Calculations with PBE, carried out in VASP, were used to determine the pressure at which the density of Na2GaCoO4 (P-3m1) equals 5.18 g/cm³ within 0.03 g/cm³. The search is restricted to the computed settings, namely 0, 5, 10, 15 and 20 GPa.

The search begins at 0 GPa, where the result is 4.84 g/cm³.

As pressure raises the density, and the value obtained so far was too low, the search continued with 10 GPa. The result was 5.18 g/cm³.

With this result the target of 5.18 g/cm³ is met within the tolerance, and the search ends.